The aim here is to find the pressure at which BaSnO3 (R-3) has a density of 7.0 g/cm³, to within 0.1 g/cm³, using rigid-ion Morse in LAMMPS. The choice is restricted to the settings 0, 5, 10 and 15 GPa, since runs are possible at these values only.

A first calculation at 0 GPa yields 6.2 g/cm³. So far the value is too low. Since pressure raises the density, the next run moves to the side that this points to, with 5 GPa, and gives 6.5 g/cm³. From a linear estimate based on the last two runs, the target lies at about 13.3 GPa. Running at 15 GPa, the nearest available setting, yields 7.0 g/cm³. This meets the tolerance, and the search ends here, having taken three runs in total.